A survey of aluminium vacancies for a prescribed defect formation energy

Among 9 aluminium vacancies, a crystal is sought with a defect formation energy of 3.3 eV, within a tolerance of 0.2 eV. The defect formation energy of each candidate is calculated in turn with PBEsol, using Quantum ESPRESSO 7.5.

Earlier calculations provide the outward shift of the neighbours for every candidate, as given in the following table.

| candidate | crystal structure | defect | mean outward shift of neighbours (Å) |
|---|---|---|---|
| LiAl | R-3m | Al vacancy, +2% biaxial strain in the (111) plane, cell of 31 atoms | -0.218 |
| Al5BN6 | R3 | Al vacancy (site 2 of 3), cell of 47 atoms | 0.194 |
| Al2O3 | R-3 | Al vacancy (site 3 of 3), cell of 39 atoms | 0.133 |
| TaNbAl6 | C2/m | Al vacancy (next to 8 Al, 2 Nb and 2 Ta), cell of 23 atoms | -0.027 |
| Al3Ru2 | I4/mmm | Al vacancy (next to 6 Al and 8 Ru), cell of 44 atoms | -0.015 |
| AlP | zinc blende | Al vacancy, cell of 31 atoms | -0.095 |
| Al4SbAs3 | P3m1 | Al vacancy (site 1 of 4), cell of 31 atoms | -0.164 |
| ScAlIn2O6 | R3 | Al vacancy, cell of 39 atoms | 0.211 |
| TiAlCoRh | P4mm | Al vacancy, cell of 31 atoms | -0.007 |

The choice is guided by a trend in earlier results for aluminium vacancies: those with a larger outward shift of the neighbours mostly show a higher defect formation energy.

The first calculation, for the Al vacancy in LiAl, gives a defect formation energy of 0.6 eV. Being too low, this value points to a crystal with a larger outward shift of the neighbours. The Al vacancy in Al4SbAs3, with -0.164 Å, is calculated next and gives 3.3 eV. This crystal thus satisfies the criterion, and the search ends here.